## Screening crystals that contain boron to match a target band gap

In this example we had 12 crystals that contain boron and wanted to find one with a band gap of 2.035 eV, within 0.090 eV. We calculated the band gap with LDA in Quantum ESPRESSO, one candidate at a time. The structures used here came from an earlier relaxation with rev-vdW-DF2.

The table below lists the mean atomic mass of each candidate, which was already known before the search.

```
candidate         mean atomic mass (u)
BSbAs2 (P3m1)                     70.6
Al3B5N8 (Imm2)                    15.4
AlBN2 (Pmmn)                      16.5
B2SeC (R3m)                       28.2
AlB3N4 (P-6m2)                    14.4
AlB5P2N4 (Cm)                     16.6
BSbN2 (P-6m2)                     40.1
Al4B2P3N3 (P3m1)                  22.0
InB2N3 (R-3c)                     29.7
AlBPN (P-6m2)                     20.7
AlBN2 (P-6m2)                     16.5
BSbN2 (P3m1)                      40.1
```

We used a trend seen in earlier results for crystals that contain boron: those with a higher mean atomic mass mostly had a smaller band gap. This guided which candidate we picked. We started with AlBN2 (Pmmn). Its band gap was 3.278 eV. We were above the target. Following the rule of thumb, we tried InB2N3, whose mean atomic mass of 29.7 u is higher. The result was 1.982 eV. Its result fell within the tolerance of the target, and we ended the search after two runs.